This entry records a search among 13 films with (11-20) faces for an ionisation energy of 5.31 eV, within 0.06 eV. I run LDA in Quantum ESPRESSO 7.5 for one candidate at a time.

I list the band gap of each candidate here, as known from earlier calculations.

| candidate | crystal structure | film | band gap (eV) |
|---|---|---|---|
| GaInAsP(11-20) | R3m | 8.1 Å | 1.111 |
| ZnCdO2(11-20) | R3m | 5.0 Å | 1.022 |
| Ge3C(11-20) | R3m | 3.6 Å | 0.485 |
| GaInN2(11-20) | P3m1 | 10.0 Å | 0.766 |
| ScZnAlO4(11-20) | R3m | 8.0 Å | 3.140 |
| Si2Ge2SnC(11-20) | P3m1 | 3.8 Å | 0.587 |
| AlGaPN(11-20) | P3m1 | 3.5 Å | 2.363 |
| Li5Br2Cl3(11-20) | R-3m | 5.4 Å | 4.114 |
| YSc2AlN4(11-20) | R3m | 7.9 Å | 0.560 |
| YAgSe2(11-20) | P3m1 | 4.1 Å | 1.681 |
| MgZn2O3(11-20) | P3m1 | 4.8 Å | 1.946 |
| Li2NbBiO6(11-20) | R-3 | 10.3 Å | 1.024 |
| Hg2TeSe(11-20) | P3m1 | 4.4 Å | 1.440 |

The choice is guided by earlier results for films with (11-20) faces, where a larger band gap has mostly come with a higher ionisation energy.

I start with MgZn2O3(11-20), which gives 5.94 eV.

That is too high, so I take a crystal with a smaller band gap: GaInAsP(11-20), with 1.111 eV. It gives 5.29 eV.

The result is close enough to 5.31 eV, which makes this the crystal I was after.